At which biaxial strain in the (0001) plane does the electronic permittivity of SiC (P6_3mc) come to 7.077, within 0.009? Calculations with PBE in VASP are used to answer this. The available settings were limited to -1.2, 0, +1.2 and +2.4 %.

With the setting at 0 %, the first result is 7.125. A second run at +2.4 % is needed, because the value is too high and one point alone does not show the direction. It gives 7.253. Drawing a straight line through the last two results puts the target at about -0.9 %. Of the available settings, -1.2 % is nearest, and it gives 7.080. This is within the tolerance, and the search ends after three runs.